For Tl2SnAs2S6 (P-3), the biaxial strain in the (0001) plane is varied until the effective electron mass reaches 0.421 mₑ, within 0.005 mₑ. Each value comes from LDA in GPAW. The geometries used here were relaxed with r2SCAN in a separate step. Settings available for runs: -2.4, -1.2, 0, +1.2 and +2.4 %. Intermediate values are not covered.

Starting at +1.2 %, the result is 0.447 mₑ. The result lies above the target. To find the direction, a second run at +2.4 % follows, giving 0.485 mₑ.

A straight line through the last two runs reaches the target at about +0.4 %. The nearest available setting is 0 %, which gives 0.422 mₑ. This matches the target of 0.421 mₑ within tolerance. The search stops after three runs.

The runs discussed on this page are summarised in the table below, in the order they were made.

```
strain (%)  electron mass (mₑ)
1.2                      0.447
2.4                      0.485
0                        0.422
```